Task: pick out, from 12 films that contain silicon, one with a work function of 4.100 eV (within 0.050 eV). The work function comes from PBEsol runs in GPAW 26.7.0, one crystal per run. From earlier calculations we have the mean nearest-neighbour distance of all candidates. The table lists them.

```
candidate        crystal structure    film  mean nearest-neighbour distance (Å)
Ti2SiGe(100)                Pmn2_1   5.5 Å                                 2.48
IrSi(001)                     Pnma   9.4 Å                                 2.38
WMoSi4(001)               I4_1/amd   7.8 Å                                 2.53
MoSiGe(110)                   I4mm   4.6 Å                                 2.52
NbIrSi(100)                   Pnma   9.6 Å                                 2.47
WSi2(001)                   I4/mmm  15.6 Å                                 2.57
HfTa2Si6(001)                 C222  19.9 Å                                 2.59
BaPtSi3(100)                  I4mm   6.6 Å                                 2.61
ZrTiSi2Ge2(100)                 C2   8.7 Å                                 2.58
ZrSi(001)                     Cmcm  13.1 Å                                 2.56
MoSiC2(11-20)                  R3m   7.7 Å                                 1.89
ZrTiSi2(100)                Pmn2_1   7.4 Å                                 2.49
```

Earlier results for films that contain silicon show a pattern. Those with a larger mean nearest-neighbour distance mostly have a smaller work function. This guides our choice. ZrTiSi2(100) comes first. Its work function is 3.782 eV. That is too low. So we pick a crystal with a smaller mean nearest-neighbour distance: IrSi(001), whose mean nearest-neighbour distance is 2.38 Å. It gives 4.842 eV. The last two results, joined by a straight line, point to a mean nearest-neighbour distance of roughly 2.46 Å. Next: NbIrSi(100) (2.47 Å), result 4.867 eV. NbIrSi(100) does not follow the rule of thumb. Its result is further from the target. Other things besides the mean nearest-neighbour distance matter, so we press on. A larger mean nearest-neighbour distance should bring the value down. So we try Ti2SiGe(100), at 2.48 Å. The result is 4.112 eV. So this crystal is the one sought. We stop here.